The aim here is to find the biaxial strain in the (0001) plane at which Al2SbAs (R3m) has an in-plane stress of -2.00 GPa, give or take 0.20 GPa, using calculations with PBE+D3 in CP2K. Any answer has to come from a short list, since runs are available at -1.5, -0.75, +0.75 and +1.5 % and nowhere in between.

The opening run is made at -0.75 % and returns -1.00 GPa.
Because more stretching needs more tensile stress, a value that is too high points towards -1.5 %. Running that setting yields -2.05 GPa.
The result is within the tolerance, so the search finishes after two runs.
Exactly -2.00 GPa would come at roughly -1.464 %, to judge by interpolating between the runs.